This memo records a search among 10 crystals that contain scandium for an effective electron mass of 0.23 mₑ within 0.02 mₑ, calculating one candidate at a time with vdW-DF-C09 in SIESTA. Structural relaxation was done separately, with PBEsol, prior to these calculations. Candidate minimum direct gaps from earlier calculations are tabulated below.

| candidate | structure | minimum direct gap (eV) |
|---|---|---|
| Sc2Ga3Sb5 | Imm2 | 0.76 |
| ScBiO3 | R3c | 3.15 |
| ScAlInN3 | Cm | 2.16 |
| ScInAg2F6 | Fm-3m | 0.41 |
| ScInN2 | R3m | 1.44 |
| Na2ScInF6 | Fm-3m | 2.58 |
| ScAl3In2N6 | P3m1 | 0.87 |
| Y2ScInN4 | R3m | 1.44 |
| La2ScInO6 | P2_1/c | 4.31 |
| Sc3In2N5 | R-3m | 1.20 |

Among crystals that contain scandium, minimum direct gap and effective electron mass mostly rise together in earlier results: a larger minimum direct gap goes with a larger effective electron mass. The search uses this.

1. Starting with Sc3In2N5, the calculated effective electron mass is 0.37 mₑ.
2. The result is above the target, so the next candidate has a smaller minimum direct gap: ScInAg2F6, at 0.41 eV. It gives 0.23 mₑ.

This crystal is the one sought. The search is complete.